## Screening crystals that contain tungsten for a target elastic constant C33

Calculations with PET-OMat-S in UPET are made one candidate at a time to find which of 13 crystals that contain tungsten has an elastic constant C33 of 609.34 GPa, within 20.00 GPa. The formation energy of each candidate is known from earlier calculations and is listed below.

\begin{tabular}{lrr}
\hline
candidate & structure & formation energy (eV/atom) \\
\hline
Ti4WCN4 & P3m1 & -1.064 \\
WGe2 & I4/mmm & 0.072 \\
TiWSiC3 & P3m1 & 0.117 \\
TiTaWC3 & I4mm & -0.489 \\
Zr2TaWN2 & P4mm & -0.485 \\
Ti2NiW & P4/mmm & -0.213 \\
Ta2W3CN4 & P-6m2 & -0.468 \\
W3Mo2N5 & P-6m2 & -0.293 \\
RhW & P4/mmm & -0.161 \\
Ta5W2C7 & R-3m & -0.376 \\
Cu5W & P6\_322 & 0.333 \\
TaWCN & P4/mmm & -0.238 \\
Ru2W & P-3m1 & 0.235 \\
\hline
\end{tabular}

Among crystals that contain tungsten, those with a higher formation energy have mostly had a lower elastic constant C33 in earlier results, and the search uses this as a guide.

The calculation for Ta5W2C7, chosen first, gives an elastic constant C33 of 513.61 GPa. The result is too low. The next candidate, Zr2TaWN2, has a lower formation energy (-0.485 eV/atom) and gives 108.07 GPa. Contrary to expectation, Zr2TaWN2 gave a result further from the target, so the formation energy is not the sole determinant. The search proceeds. Since the value falls short of the target, a crystal with a lower formation energy is chosen next. This is Ti4WCN4, at -1.064 eV/atom, which gives 669.73 GPa. Too high. Moving to a higher formation energy, the next candidate is TiTaWC3 (-0.489 eV/atom), with a result of 595.54 GPa. The result agrees with the target of 609.34 GPa within the tolerance. The search ends with this crystal.